Goal: find which of 15 crystals of three elements has a c-axis thermal expansion coefficient at 300 K of 26.0 ×10⁻⁶/K, within 0.9 ×10⁻⁶/K. We calculate the c-axis thermal expansion coefficient at 300 K one candidate at a time with PBEsol in Quantum ESPRESSO.

Earlier calculations give the bulk modulus for each candidate, listed in the table below.

| candidate | structure | bulk modulus (GPa) |
|---|---|---|
| MgGeN2 | R3m | 138 |
| GaIn2N3 | P-3m1 | 193 |
| CdHgO2 | R-3m | 90 |
| NaYSe2 | R-3m | 41 |
| RbYO2 | R-3m | 87 |
| NaInSe2 | R-3m | 42 |
| LiNbS2 | P6_3/mmc | 88 |
| NaCaP | P-62m | 46 |
| RbTlO2 | R-3m | 81 |
| TaW2Mo | P4/mmm | 286 |
| BaCu2Se2 | I4/mmm | 66 |
| CaCrO4 | I4_1/amd | 78 |
| InAlN2 | P3m1 | 162 |
| BaClF | P4/nmm | 48 |
| SrZn2N2 | P-3m1 | 124 |

Within crystals of three elements, earlier results show that a higher bulk modulus mostly means a smaller c-axis thermal expansion coefficient at 300 K. The search relies on this rule for these crystals only.

First candidate: NaYSe2. Its c-axis thermal expansion coefficient at 300 K comes out at 28.1 ×10⁻⁶/K. We need a lower value and turn to BaCu2Se2, with a higher bulk modulus of 66 GPa. It returns 14.6 ×10⁻⁶/K. The linear estimate from the last two results points to a bulk modulus near 45 GPa. The closest remaining candidate is NaCaP, at 46 GPa. Result: 19.6 ×10⁻⁶/K. Since the value is too low, we try NaInSe2, which has a lower bulk modulus (42 GPa). Result: 26.6 ×10⁻⁶/K. That matches 26.0 ×10⁻⁶/K, and the search ends with this crystal after four runs.